We sought to identify which of 12 crystals of the CsCl type has a Fermi velocity of 3.5 ×10⁵ m/s, to within 0.2 ×10⁵ m/s, by calculating the Fermi velocity of one candidate at a time with RPBE in GPAW 26.7.0.

Prior calculations have established the volume per atom of all the candidates, and we summarise them as follows.

```
candidate  volume per atom (Å³)
GaCo                      12.37
AgW                       16.90
CuIr                      13.53
ZrRu                      17.74
AgRe                      16.09
TiRu                      14.90
FeNi                      12.01
HfRu                      17.44
TiW                       16.36
AgMo                      17.02
ScGa                      19.51
HfPt                      18.88
```

Earlier data for crystals of the CsCl type suggest that the volume per atom and the Fermi velocity vary together: where the volume per atom is larger, the Fermi velocity is mostly higher as well. The choice of candidates followed this pattern.

The first candidate, HfRu, gave a Fermi velocity of 6.6 ×10⁵ m/s. The result lies above the target. The next candidate, GaCo, has a smaller volume per atom (12.37 Å³) and gave 2.6 ×10⁵ m/s. Fitting a straight line to the last two results suggests a volume per atom of roughly 13.51 Å³. CuIr, at 13.53 Å³, is the closest of the candidates left and gave 3.4 ×10⁵ m/s. This crystal thus satisfies the target of 3.5 ×10⁵ m/s and concludes the search.